The task is set for TaNb2N3 (Immm). At which pressure does its volume per atom come to 11.12 Å³, within 0.01 Å³? Calculations with MACE-MPA-0 in MACE are used to answer this. Calculations can be carried out at 0, 2, 4 and 6 GPa, and at no other settings.

The starting point is 0 GPa. There, 11.19 Å³ is found. 4 GPa is chosen next. The reason is that the current value is too high and pressure lowers the volume per atom. The run at 4 GPa gives 11.05 Å³. A straight line through the last two runs reaches the target at about 2.0 GPa. The nearest available setting is 2 GPa. It gives 11.12 Å³. The target of 11.12 Å³ is therefore reached within the tolerance. The search stops here.